An electron affinity of 4.96 eV, within 0.10 eV, is to be found among 14 films with (001) faces. Calculations with PBEsol in GPAW are carried out for one candidate at a time.

Earlier calculations provide the band gap for every candidate. These values are collected in the following table.

```
candidate       crystal structure                     film  band gap (eV)
KF(001)                 rock salt                   16.0 Å           5.37
LiMgN(001)                   Pnma                   10.0 Å           0.46
BaS2(001)                    Cmcm                   12.0 Å           0.80
Ti3V2O10(001)                   –    7 Å, V at the surface           0.22
TiO2(001)                       –   12 Å, O at the surface           1.39
RhSbS(001)                  P2_13                   12.0 Å           0.26
MgSiO3(001)                  C2/m                   16.5 Å           2.84
CaF2(001)                    Pnma                   13.9 Å           6.56
SrO(001)                rock salt                    7.7 Å           2.49
SiO2(001)                       –    9 Å, O at the surface           3.96
SrCuO2(001)                  Cmcm                    3.9 Å           0.43
Rb2CaH3Cl(001)                  –  15 Å, Cl at the surface           3.37
PbS(001)                rock salt                    8.8 Å           0.83
Hg2P3Cl(001)                 C2/c                    3.7 Å           1.89
```

The choice is guided by a trend seen in earlier results for films with (001) faces: among them, a larger band gap mostly goes with a smaller electron affinity.

For the first candidate, Rb2CaH3Cl(001), the calculation gives 1.75 eV.

Since the value falls short of the target, a candidate with a smaller band gap is chosen, namely Ti3V2O10(001) (0.22 eV). The calculation yields 4.94 eV.

This crystal is therefore the one that was sought, and the search ends.